Adjusting biaxial strain in the (11-20) plane to reach a target density for SiGe (wurtzite)

Calculations with PBEsol in GPAW are used to find the biaxial strain in the (11-20) plane that gives SiGe (wurtzite) a density of 4.039 g/cm³, with a tolerance of 0.010 g/cm³. Runs are available at -2.4, -1.2, 0, +1.2 and +2.4 % and at no intermediate or further settings.

The first calculation is done at 0 % and gives 3.903 g/cm³.

It is known that stretching a crystal usually lowers its density. With the current value too low, this points to −2.4 % as the next setting. The run gave 4.043 g/cm³. The result is within the tolerance, which ends the search. In total, two runs were needed.